Which strain along [001] under uniaxial stress brings the band gap of LiC (Immm) to 3.26 eV? We accept results within 0.01 eV. Each run is done with GPAW 26.7.0 at the PBE level. Runs are only possible at -1.5, 0, +1.5 and +3 %.

Run 1 is at +3 % and gives 3.21 eV. The opening run used one end of the settings. Its value is below what we want. Only the settings on one side can help now. With +1.5 %, the result is 3.26 eV. That is close enough to 3.26 eV. We stop after two runs.